# The biaxial strain in the (0001) plane required for a chosen Fermi velocity in Cu (hcp)

We want the biaxial strain in the (0001) plane at which Cu (hcp) has a Fermi velocity of 10.315 ×10⁵ m/s, to within 0.020 ×10⁵ m/s. The runs use LDA in GPAW 26.7.0. The available settings are -2, -1, 0, +1 and +2 %. There are no runs at any other setting.

The first calculation, at 0 %, yields 10.223 ×10⁵ m/s.

That is too low, and one run does not tell us which way to go. So a second run at -1 %: it gives 10.306 ×10⁵ m/s. That meets the target of 10.315 ×10⁵ m/s within the tolerance, which ends the search.